The task is to find, among 12 crystals of space group P4/mmm, a crystal with a maximum zone-centre phonon frequency without LO shift of 344.3 cm⁻¹, within 20.0 cm⁻¹. Each candidate is calculated in turn with PBEsol in GPAW.

Earlier work has given us the mean nearest-neighbour distance for all candidates, shown in the following table.

```
candidate  mean nearest-neighbour distance (Å)
TiTaW2                                    2.75
SrCaSn2O6                                 2.18
TiAl                                      2.80
TiNi                                      2.57
TaAl2Cu                                   2.73
PtWMo2                                    2.77
Mg4GeC                                    2.52
K2PtCl4                                   2.56
CaTaNO2                                   2.15
Pd2SiGe                                   2.62
Al2Pt                                     2.57
HfTiB2                                    2.33
```

For crystals of space group P4/mmm, earlier results suggest a simple guide: a larger mean nearest-neighbour distance usually comes with a lower maximum zone-centre phonon frequency without LO shift.

Our first calculation is for CaTaNO2, and it gives a maximum zone-centre phonon frequency without LO shift of 658.0 cm⁻¹.

Too high. We move to K2PtCl4, whose mean nearest-neighbour distance is larger at 2.56 Å, and get 332.7 cm⁻¹.

That matches the target of 344.3 cm⁻¹, so this is the crystal we were looking for, found after two runs.